Adjusting biaxial strain in the (001) plane to reach a specified volume per atom in Si2GeO6 (C2)

The aim is to find the biaxial strain in the (001) plane at which Si2GeO6 (C2) has a volume per atom of 12.84 Å³, within 0.03 Å³. Each run is a vdW-DF2 calculation in SIESTA 5.4.2. Only the settings -3, -2, -1 and 0 % are available for runs.

At 0 %, the result is 13.22 Å³. Value too high. The correction follows from the fact that stretching a crystal usually gives it more volume, so -2 % is run next and gives 12.83 Å³. This is within the tolerance, and the search ends after two runs. By interpolation, the setting for exactly 12.84 Å³ is about -1.95 %.